**Screening crystals of space group P4/mmm for a chosen formation energy**

We have 10 crystals of space group P4/mmm, and we want the one whose formation energy comes to −0.40 eV/atom, give or take 0.08 eV/atom. Each candidate gets its own r2SCAN calculation in VASP. The table below lists the mean nearest-neighbour distance for each candidate, taken from earlier calculations.

| candidate | mean nearest-neighbour distance (Å) |
|---|---|
| Rb2ScTlCl6 | 2.796 |
| Ba2TaBiO6 | 2.256 |
| HfMoN2 | 2.205 |
| Sr2TaRuO6 | 2.119 |
| Mg3Ag2P2Te | 2.804 |
| HfSiO4 | 2.055 |
| ZrMoN2 | 2.227 |
| Ca2HfTiO6 | 2.109 |
| TiMoN2 | 2.137 |
| Al2Ir | 2.548 |

To choose the next candidate, we lean on earlier results for crystals of space group P4/mmm, which show that those with a larger mean nearest-neighbour distance mostly have a higher formation energy.

We begin with Ba2TaBiO6. The calculation gives −2.64 eV/atom. As the result falls short of the target, Mg3Ag2P2Te, with a larger mean nearest-neighbour distance of 2.804 Å, is calculated next and gives −0.36 eV/atom. That settles it: this is the crystal we were looking for, found after two runs.